Calculations at the PBEsol level with the unnamed plane-wave code were used to find the biaxial strain in the (11-20) plane for which the density of GeSn2Te3 (P-3m1) equals 6.558 g/cm³ to within 0.020 g/cm³. The search is limited to the values -2, -1, 0, +1 and +2 %, at which calculations can be performed.

At -1 %, a value of 6.636 g/cm³ was obtained. The value obtained so far was too high. Since stretching a crystal usually lowers its density, the search moved to 0 %, which gave 6.555 g/cm³.

This result agrees with the target within the tolerance, so that no further runs were required. Interpolation between the runs places a value of exactly 6.558 g/cm³ at about -0.04 %.